This entry records a search for the isotropic strain that brings the pressure of Ti3Al (P6_3/mmc) to 14.3 GPa, with a tolerance of 1.0 GPa. Each run uses PBE in the unnamed code. Runs can be carried out at -3.43, -2.87, -0.82 and +5.44 %, and nowhere in between.

Starting at -2.87 %, the result is 11.8 GPa. At this stage the result is too low. It is known that compressing the lattice raises the pressure, so the search moved to -3.43 %, which gave 14.6 GPa. That is close enough to the target of 14.3 GPa, and the search stops after two runs. An interpolation between the runs puts the point of exactly 14.3 GPa at roughly -3.370 %.